This search aims to identify, among 13 bismuth-doped crystals, one whose substitution energy equals 1.583 eV within 0.100 eV. The substitution energy of each candidate is computed individually with PBEsol in the unnamed code. For each candidate, the change in volume per atom has already been calculated. The values are as follows.

```
candidate   crystal structure                                                                 defect  change in volume (%)
ZnCr2Se2O2                 Cm                                             Bi-doped, cell of 28 atoms                 1.800
Sc2S3                    Fddd                                             Bi-doped, cell of 40 atoms                 1.447
Ag                   P6_3/mmc                                             Bi-doped, cell of 48 atoms                 1.456
TiTaNb2N4                P3m1                                             Bi-doped, cell of 32 atoms                 2.999
CsGeBr3                   R3m                                             Bi-doped, cell of 35 atoms                 0.644
Se                     P3_121  Bi-doped, −2.25% biaxial strain in the (0001) plane, cell of 27 atoms                 0.621
Si2Ge2SnC                  Cm                                             Bi-doped, cell of 36 atoms                 0.673
SiSnSe2S2                  C2      Bi-doped, +3% biaxial strain in the (001) plane, cell of 30 atoms                 1.858
SiGe                       Cm    Bi-doped, −1% biaxial strain in the (10-10) plane, cell of 54 atoms                 0.888
MgSe                rock salt                                             Bi-doped, cell of 54 atoms                 1.470
Cd2TeSe                  P3m1                                             Bi-doped, cell of 32 atoms                 2.177
ZnCdHg2Te4                I-4                                             Bi-doped, cell of 32 atoms                 2.535
CrNiSe2                 P-3m1                                             Bi-doped, cell of 36 atoms                 1.614
```

The choice of the next candidate is guided by earlier results for bismuth-doped crystals, in which a larger change in volume per atom is mostly accompanied by a higher substitution energy.

The first calculation concerns Bi-doped MgSe. Its substitution energy comes out at 3.767 eV.

Since the value exceeds the target, the next candidate should have a smaller change in volume per atom. The calculation for Bi-doped CsGeBr3, whose change in volume per atom is 0.644 %, gives 0.783 eV.

Joining the last two results by a straight line places the target near a change in volume per atom of 0.865 %. Among the candidates left, Bi-doped SiGe (0.888 %) is the closest, and its calculation yields 1.516 eV.

With this result inside the tolerance, the search identifies this crystal as the one sought.